We seek, among 13 crystals that contain magnesium, one whose minimum direct gap is 1.71 eV within 0.20 eV, calculating the minimum direct gap of one candidate at a time with PW91 in GPAW 26.7.0. Structural relaxation was done separately, with PBE. The table gives the known mean atomic mass of each candidate.

| candidate | mean atomic mass (u) |
|---|---|
| MgCdS2 (P3m1) | 50 |
| MgZn2Hg3S6 (P3m1) | 79 |
| Mg2TeS (Cm) | 52 |
| MgZn4CdO6 (P3m1) | 41 |
| MgZnO2 (Pmc2_1) | 30 |
| BaMg2Bi2 (P-3m1) | 121 |
| MgZnTe2 (P3m1) | 86 |
| MgZn2CdTe4 (Pmm2) | 97 |
| MgZn2CdO4 (Amm2) | 41 |
| Mg2ZnCdO4 (P4/mmm) | 36 |
| BaSr2MgSi2O8 (P-3m1) | 37 |
| Mg3CdHg2Te6 (Pm) | 113 |
| MgO (rock salt) | 20 |

Among crystals that contain magnesium, a higher mean atomic mass has mostly gone with a smaller minimum direct gap in earlier results. The choice of candidate follows this trend.

The first candidate is MgZnTe2. Its minimum direct gap: 1.22 eV. Too low, so a crystal with a lower mean atomic mass is next: MgZn2Hg3S6, with mean atomic mass 79 u. It gives 0.31 eV. The result for MgZn2Hg3S6 moved away from the target, against the rule of thumb. So mean atomic mass is not all that counts. The search continues. Since the last result is too low, the next candidate has a lower mean atomic mass: MgCdS2, at 50 u, giving 1.88 eV. The result matches the target 1.71 eV, so this is the crystal looked for. The search stops after three runs.